We want to find the biaxial strain in the (001) plane at which HfO2 (P4_2/nmc) has a density of 10.988 g/cm³, give or take 0.030 g/cm³. To get there we run PBEsol calculations in VASP. Keep in mind that runs are possible only at -3.6, -2.4, -1.2 and 0 %, and at no other setting.

The first run is at -2.4 %, and it gives 11.203 g/cm³.

The result is too high. It helps to recall that stretching a crystal usually lowers its density. Following that, we try -1.2 %, which gives 11.001 g/cm³.

That falls within the tolerance, so we are done.